Screening crystals that contain gallium for a chosen formation energy

This search covers 12 crystals that contain gallium. The target is a formation energy of −0.22 eV/atom, within 0.01 eV/atom, and each candidate gets its own r2SCAN run in GPAW. Here is the mean nearest-neighbour distance of each candidate, taken from earlier calculations.

```
candidate             mean nearest-neighbour distance (Å)
Ga3SbAs2 (P3m1)                                     2.487
AlGa4InSb6 (P3m1)                                   2.671
AlGa2Co3 (I4/mmm)                                   2.460
La2Ga8Co (P4/mmm)                                   2.807
Ga4InSb5 (I-4)                                      2.671
AlGaSbP (P3m1)                                      2.452
Ga2CdGeAs4 (I-42m)                                  2.469
GaTlS2 (I222)                                       2.566
GaAlAs2 (P3m1)                                      2.457
CaGa6 (Pm-3m)                                       2.600
GaAgSeS (I2_12_12_1)                                2.396
GaInSb2 (P3m1)                                      2.703
```

Earlier results for crystals that contain gallium show that a larger mean nearest-neighbour distance mostly goes with a higher formation energy. This guides the choice. For AlGaSbP, the first candidate, the formation energy is −0.31 eV/atom. The value is below the target. We move to a larger mean nearest-neighbour distance and try Ga2CdGeAs4 (2.469 Å), which gives −0.30 eV/atom. Since the result is too low, the next candidate has a larger mean nearest-neighbour distance: Ga3SbAs2, at 2.487 Å, giving −0.35 eV/atom. This breaks the rule of thumb: Ga3SbAs2 lands further from the target. The mean nearest-neighbour distance is only a rough guide. The search goes on. Since the result is too low, the next candidate has a larger mean nearest-neighbour distance: GaTlS2, at 2.566 Å, giving −0.44 eV/atom. GaTlS2 goes the wrong way, against the rule of thumb. The mean nearest-neighbour distance alone does not decide the result. Since the result is too low, the next candidate has a larger mean nearest-neighbour distance: AlGa4InSb6, at 2.671 Å, giving −0.22 eV/atom. This crystal fits, and the search is done after five runs.